Mn2TeS (R-3m): the strain along [0001] under uniaxial stress required for a given maximum atomic spin moment

For Mn2TeS (R-3m), the strain along [0001] under uniaxial stress was sought at which the maximum atomic spin moment equals 3.546 μB, within 0.006 μB. The answer was obtained from PBEsol calculations in GPAW. Runs can only be carried out at the following settings: -2.4, -1.2, 0, +1.2 and +2.4 %.

At 0 %, the first run gave 3.573 μB. Too high a value was obtained, and one run does not show which way to go. A second run at +1.2 % gave 3.605 μB. A straight line through the last two results gives about -1.0 % for the target. The nearest available setting is -1.2 %, which gave 3.543 μB. This lies within the tolerance, and the search was stopped after three runs.